To find the pressure for which the lattice parameter b of FeNiPd2 (P2/m) equals 2.631 Å within 0.002 Å, we run a series of vdW-DF-C09 calculations in SIESTA. Runs can be carried out at 0, 4, 8 and 12 GPa but not in between or beyond these settings.

The search begins at 8 GPa, with a result of 2.638 Å. So far the value is too high. Since pressure usually shortens the lattice parameters, the next run moves to the side that this points to, with 12 GPa, and gives 2.630 Å. This is close enough to the target of 2.631 Å, within the tolerance, and the search ends after two runs. By interpolation between the runs, 2.631 Å itself corresponds to about 11.50 GPa.